**A search over the pressure for a given change in volume per atom of Sc3Si2N3O4 (I-4m2)**

Using MACE-MPA-0 in MACE, we searched for the pressure at which the change in volume per atom of Sc3Si2N3O4 (I-4m2) equalled −3.11 % within 0.20 %. Only 2.5, 5, 7.5 and 10 GPa were open to calculation, so the answer had to be chosen from among these values.

At 2.5 GPa, the first calculation gave −1.12 %. With the first run at the end of the available range and its result too high, every remaining candidate lay on one side. We took 5 GPa next and obtained −2.19 %. From the last two runs, a linear estimate put the target at about 7.1 GPa. The nearest setting we could use was 7.5 GPa. It gave −3.21 %. This fell within the tolerance, so the search was complete after three runs.